Calculations with PBEsol in Quantum ESPRESSO were used to find at which biaxial strain in the (001) plane the volume per atom of Si (diamond) came to 19.5 Å³, within 0.1 Å³. The available settings were limited to -2, -1, 0, +1 and +2 %, and no runs were made at other values.

A first calculation at 0 % yielded 20.0 Å³. The value so far was too high. Since stretching a crystal usually gives it more volume, the next run used −2 %, which gave 19.5 Å³. The target of 19.5 Å³ was thereby met within the tolerance, and the search ended after two runs.